# Density of Sc3CoC4 (Immm) as a function of biaxial strain in the (001) plane

Question: at which biaxial strain in the (001) plane does the density of Sc3CoC4 (Immm) reach 4.46 g/cm³, within 0.01 g/cm³? The answer is obtained from PET-MAD-S 1.6 calculations in UPET 0.3.1. Calculations are available only at 0, +1.5, +3 and +4.5 %.

At 0 %, the calculation yields 4.56 g/cm³. It is known that stretching a crystal usually lowers its density. As the value so far is too high, the search continued with +1.5 %. The result was 4.47 g/cm³. The deviation from the target 4.46 g/cm³ is within the tolerance, so the search stops here.